The share of Ti replaced by Ag at which the density of Ti (hcp) reaches 5.9 g/cm³, within 0.3 g/cm³, is sought by calculations with EAM in LAMMPS. No settings other than 0, 25, 50, 75 and 100 % were considered in the runs.

Starting at 75 %, a value of 8.9 g/cm³ is obtained. Too high a value is obtained, so a second run is made at 100 % to establish the direction. The result is 10.4 g/cm³.

The target is estimated at about 25 % by a straight line through the last two points. A run at 25 %, the nearest available setting, gives 5.8 g/cm³. This result lies within the tolerance, so no further runs are made.